The question is which pressure gives Ba3Mg2Bi3 (P-4m2) a density of 5.63 g/cm³, to within 0.07 g/cm³. I answered it with PBE calculations in VASP. Runs are only available at 0, 1.5, 3, 4.5 and 6 GPa.

A first run at 4.5 GPa gives 6.74 g/cm³.

Since pressure raises the density and the value so far is too high, 3 GPa is the next setting to try. It gives 6.38 g/cm³.

Drawing a straight line through the last two results gives about -0.1 GPa. At 0 GPa, the closest setting, the result is 5.63 g/cm³.

That is within the tolerance, so the search stops here.